Sought: which of 9 crystals that contain oxygen has a density of 5.64 g/cm³, within 0.09 g/cm³. The density is calculated with MACE-MPA-0 in MACE 0.3.16, one candidate at a time. For guidance, the already known mean atomic mass of every candidate is tabulated below.

```
candidate  structure  mean atomic mass (u)
SiSn6O8        F-43m                 57.89
BaAu2O2     I4_1/amd                112.65
SrZr2PbO6       Cmmm                 57.33
KHf2FeO6        Amm2                 54.79
MgZn6O7         Imm2                 37.76
Y2CuO4        I4/mmm                 43.62
La2FeBiO6        R-3                 63.86
Ge2N2O        Cmc2_1                 37.85
LuGa2InO6      P-3m1                 52.52
```

Among crystals that contain oxygen, a higher mean atomic mass has mostly gone with a higher density in earlier results. The choice is guided by this. A first calculation, for LuGa2InO6, gives 7.24 g/cm³. The result is too high, so a crystal with a lower mean atomic mass is taken next: MgZn6O7, with 37.76 u. It gives 5.06 g/cm³. A linear estimate from the last two results places the target near a mean atomic mass of 41.69 u. The closest remaining candidate, Y2CuO4 at 43.62 u, gives 5.68 g/cm³. This crystal matches the target, so the search is stopped. Total: three runs.